## Finding the strain along [0001] under uniaxial stress that gives WMoN2 (P-3m1) the density I want

Which strain along [0001] under uniaxial stress brings the density of WMoN2 (P-3m1) to 12.477 g/cm³, within 0.010 g/cm³, can be answered with PBE calculations in VASP, and that is what was done here. Runs are only possible at -1.5, 0, +1.5 and +3 %, so the answer has to come from one of those settings.

At 0 %, the first result is 12.573 g/cm³.

The value so far is too high, and since stretching a crystal usually lowers its density, the next setting to try is +1.5 %, which gives 12.479 g/cm³.

That is within the tolerance of the target, so the search stops here.